A lattice parameter c of 7.1114 Å, within 0.0800 Å, is wanted from one of 9 crystals with the wurtzite structure. Calculations with LDA in SIESTA test the candidates one after another.

As a guide, here is the known mean atomic mass of every candidate.

| candidate | mean atomic mass (u) |
|---|---|
| CdSe | 95.7 |
| GaP | 50.3 |
| HgSe | 139.8 |
| AlN | 20.5 |
| WN | 98.9 |
| BN | 12.4 |
| ZnSe | 72.2 |
| HgTe | 164.1 |
| InAs | 94.9 |

In crystals with the wurtzite structure, a higher mean atomic mass tends to come with a larger lattice parameter c. Earlier results show this, and it steers the next pick. The first calculation, for GaP, gives a lattice parameter c of 6.3011 Å. The value is too low. Next comes InAs, whose mean atomic mass is higher, at 94.9 u. It gives 7.0248 Å. With a straight line through the last two results, we expect the target near a mean atomic mass of 100.2 u. We take WN (98.9 u) and get 6.3841 Å. WN breaks the rule, since its result moved away from the target. The mean atomic mass alone does not decide. We continue. Since the value is too low, the next candidate has a higher mean atomic mass. That is HgSe, with 139.8 u. Its result is 7.0614 Å. That matches the target of 7.1114 Å. The search ends here.